Candidates: 10 crystals that contain indium. Target: a density of 6.569 g/cm³, within 0.090 g/cm³. Method r2SCAN+rVV10, code VASP, one candidate per run.

The table below lists the mean atomic mass already known for each candidate.

| candidate | structure | mean atomic mass (u) |
|---|---|---|
| GaInS2 | P6_3mc | 62.2 |
| InBAsN | Amm2 | 53.6 |
| GaInTe2 | P-6m2 | 109.9 |
| CaIn2C2 | P2/m | 58.7 |
| In8WSe6S | P3m1 | 100.5 |
| InSe | P6_3/mmc | 96.9 |
| InCl | I4/mmm | 75.1 |
| LiIn2Pt | Heusler | 107.9 |
| GaInO2 | P4mm | 54.1 |
| GaIn3Se3S | P3m1 | 85.4 |

Earlier results for crystals that contain indium show that those with a higher mean atomic mass mostly have a higher density. This guides the choice.

1. The search starts with GaInS2, which gives 4.330 g/cm³.
2. To bring the value up, InSe is taken next, with a higher mean atomic mass of 96.9 u. It gives 5.423 g/cm³.
3. Too low. The next choice is LiIn2Pt, whose mean atomic mass is higher at 107.9 u. It yields 10.312 g/cm³.
4. Linear estimate: mean atomic mass about 99.5 u. Nearest remaining candidate: In8WSe6S, at 100.5 u. Result: 5.949 g/cm³.

Outcome: none. Interval for the mean atomic mass, from the results and the search rule: 100.5 u to 107.9 u. Untried candidates in that interval: none. Closest result: In8WSe6S, 5.949 g/cm³.